The question addressed was at what share of N replaced by C the maximum zone-centre vibration frequency of TaN (WC type) would be 516 cm⁻¹, with a tolerance of 2 cm⁻¹. It was answered by a series of MACE-MPA-0 calculations in MACE. Only the settings 0, 33.3, 66.7 and 100 % were accessible to the calculations.

The search began at 66.7 %, where the result was 507 cm⁻¹. The value was below the target. To establish the direction of change, a second run was made at 33.3 %, and it gave 477 cm⁻¹.

The change had been in the wrong direction, so a run at 100 %, on the other side, followed and gave 516 cm⁻¹. This value satisfied the tolerance set for the target, and the search finished after three runs in total.